### Finding the share of Se replaced by S at which CdHgTeSe (R3m) reaches a target volume per atom

Goal: find the share of Se replaced by S that gives CdHgTeSe (R3m) a volume per atom of 31.5 Å³, to within 0.1 Å³. Method: PBEsol in VASP. Only 0, 33.3, 66.7 and 100 % can be used as settings.

We start at 100 %. The result is 29.7 Å³.
As the first run was made at an end of the range and fell short, there is just one direction left to explore. Trying 33.3 % gives 30.9 Å³.
The direction is right, so we keep going. At 0 %, the result is 31.5 Å³.
The result lies within the tolerance, so the search is over.